The aim is to find, among 9 crystals of space group Pm-3m, one with a Debye temperature of 317.4 K within 10.0 K. Candidates are calculated one at a time with PET-MAD-S 1.6 in UPET 0.3.1.

The following table lists the mean atomic mass of each candidate, which is already known.

| candidate | mean atomic mass (u) |
|---|---|
| SnPb3SeS3 | 114 |
| KB6 | 15 |
| Y3GaP4 | 58 |
| Li4Mg8GaAg3 | 38 |
| Y3AlP4 | 52 |
| Mg3CdO4 | 31 |
| Y3InP4 | 63 |
| Y3ScP4 | 54 |
| Y3TlP4 | 74 |

Within crystals of space group Pm-3m, earlier data show that crystals with a higher mean atomic mass mostly have a lower Debye temperature. This is used to direct the search. The first candidate is KB6, whose Debye temperature comes out as 934.4 K. This is too high, so a crystal with a higher mean atomic mass is taken next: SnPb3SeS3, whose mean atomic mass is 114 u. It gives 215.2 K. Since the result is too low, Y3TlP4 is chosen next for its lower mean atomic mass of 74 u. The result is 321.1 K. This lies within the tolerance of the target, and the crystal is the one looked for. The search ends after three runs.